**Volume per atom of Hf2SiSnO8 (I-4m2) as a function of biaxial strain in the (001) plane, and where it meets the target**

Using LDA in VASP, I looked for the biaxial strain in the (001) plane that brings the volume per atom of Hf2SiSnO8 (I-4m2) to 11.90 Å³, to within 0.02 Å³. Keep in mind that we can run it at 0, +1, +2 and +3 %, and at no other setting.

The first run was at 0 %, with a result of 11.58 Å³. The value so far is too low. Since stretching a crystal usually gives it more volume, the next setting belongs on the side that corrects this, so I tried +1 %, which gives 11.74 Å³. Going by a straight line through the last two points, the target should be reached near +2.0 %. The nearest available setting, +2 %, gave 11.91 Å³. This result is close enough to 11.90 Å³, so no further runs are needed. The search took three runs in total.